**Finding the biaxial strain in the (001) plane that gives Sc2Al3Ga2N7 (Cm) the wanted mean nearest-neighbour distance**

This search concerns Sc2Al3Ga2N7 (Cm). We want the biaxial strain in the (001) plane at which its mean nearest-neighbour distance is 2.0035 Å, within 0.0020 Å. All runs use PBEsol in VASP 6.6.1. You can run the calculation at -3.6, -2.4, -1.2 and 0 %, but at no other setting.

At -3.6 %, the first run gives 1.9859 Å. The value so far is too low. Since stretching a crystal usually moves its atoms apart, we move to -2.4 %. It gives 2.0031 Å. This is within the tolerance, so the search ends.